This search aims to identify, among 12 crystals of two elements, one whose elastic constant C44 equals 39.76 GPa within 3.00 GPa. The elastic constant C44 of each candidate is computed individually with SevenNet-0 in SevenNet. For each candidate, the volume per atom has already been calculated. The values are as follows.

| candidate | structure | volume per atom (Å³) |
|---|---|---|
| Ga2O3 | R-3c | 10.052 |
| NiSb3 | Im-3 | 24.562 |
| Ir3Ru7 | P-6m2 | 14.182 |
| HfGe | rock salt | 20.016 |
| Ta7In | Im-3m | 18.555 |
| MnCo3 | Cu3Au type | 10.517 |
| BeTe | zinc blende | 22.753 |
| AlAg | R-3m | 16.958 |
| Fe3Pd | Cu3Au type | 13.002 |
| Si7Sn | P-4m2 | 21.744 |
| Hf3Au4 | R-3 | 19.430 |
| CuCl | rock salt | 16.650 |

The choice of the next candidate is guided by earlier results for crystals of two elements, in which a larger volume per atom is mostly accompanied by a lower elastic constant C44.

For HfGe, the first candidate, the result is 13.10 GPa. Since the value falls short of the target, the next candidate should have a smaller volume per atom. The calculation for Ir3Ru7, whose volume per atom is 14.182 Å³, gives 41.18 GPa. This lies within the tolerance, and the crystal is accordingly the one being looked for.